### TaVCo6 (P-6m2): matching a target lattice parameter c through the pressure

The task was to find the pressure that brought the lattice parameter c of TaVCo6 (P-6m2) to 4.0468 Å, within 0.0030 Å. Each run was a SevenNet-l3i5 calculation done in SevenNet 0.13.0. We restricted ourselves to 0, 4, 8 and 12 GPa, because no calculations could be carried out at any other setting.

At 8 GPa, the first calculation gave 4.0270 Å. We were too low at this stage. Since pressure usually shortens the lattice parameters, we moved to 4 GPa, on the side that should correct this. That run gave 4.0465 Å. Since this was close enough to the target of 4.0468 Å, no further runs were needed.